The question is at which biaxial strain in the (001) plane the in-plane stress of K3TaO8 (I-42m) reaches -1.9 GPa, within 0.2 GPa. We answer it with r2SCAN calculations in the unnamed plane-wave code. Only -1.5, -0.75, +0.75 and +1.5 % are possible settings for a run here.

We start at +1.5 % and get 1.4 GPa. The current value is too high, and more stretching needs more tensile stress. So the next run uses -0.75 %. The result is -1.0 GPa. From the last two runs, a straight line gives about -1.59 %. Closest available is -1.5 %, which gives -1.9 GPa. That is within the tolerance, so the search stops here.